Search among crystals of three elements for a wanted maximum zone-centre phonon frequency without LO shift

Calculations with optB88-vdW in CP2K were run one candidate at a time to find which of 12 crystals of three elements had a maximum zone-centre phonon frequency without LO shift of 324 cm⁻¹, within 20 cm⁻¹. We started from the volume per atom of the candidates, which earlier calculations had already provided, as given below.

```
candidate  structure  volume per atom (Å³)
TaVMo           P3m1                 15.83
HgPbTe2         R-3m                 33.09
Mo4TeSe7          Cm                 22.97
KNbO3           Amm2                 13.19
Sr2TiO4       I4/mmm                 13.87
Hf3Te5Se          R3                 30.93
InTlTe2       I4/mcm                 34.60
ZrSeS          P-3m1                 24.23
HfSnSe4        P-3m1                 26.49
KNbO3            R3m                 13.25
La2I3Cl3        Amm2                 32.59
ZnGeN2           R3m                 12.10
```

Among crystals of three elements, earlier results indicated that the maximum zone-centre phonon frequency without LO shift was mostly lower where the volume per atom was larger. The search was guided by this. First, HfSnSe4 was calculated, giving a maximum zone-centre phonon frequency without LO shift of 245 cm⁻¹. Because the last result was too low, Mo4TeSe7, with a smaller volume per atom of 22.97 Å³, was calculated next and gave 320 cm⁻¹. This crystal met the requirement, and no further candidates were checked.